At which biaxial strain in the (11-20) plane does the density of In2AsN (R3m) reach 5.759 g/cm³, within 0.020 g/cm³? This section answers the question with PBE calculations in VASP 6.6.1. Calculations are available at -3, -1.5, 0, +1.5 and +3 % and at no other settings.

At 0 %, the first run gives a value of 5.934 g/cm³. To correct a value that is too high, we use the fact that stretching a crystal usually lowers its density. This leads to +1.5 %, and the run gives 5.837 g/cm³. From the last two runs, a linear estimate gives about +2.7 %. The run at +3 %, the nearest setting available, yields 5.748 g/cm³. Since this is close enough to 5.759 g/cm³, the search is complete.